The aim is to find the biaxial strain in the (0001) plane at which the density of CsCoCl3 (P6_3/mmc) reaches 3.445 g/cm³, within 0.006 g/cm³. Calculations with MACE-MPA-0 in MACE are used to answer this. Because the runs were restricted to 0, +0.75, +1.5 and +2.25 %, intermediate settings are not considered here.

At 0 %, the initial calculation yields 3.488 g/cm³.

It is known that stretching a crystal usually lowers its density. With the current value too high, the search therefore continues at +0.75 %, where the result is 3.445 g/cm³.

The result is close enough to the target value of 3.445 g/cm³, so the search ends after two runs.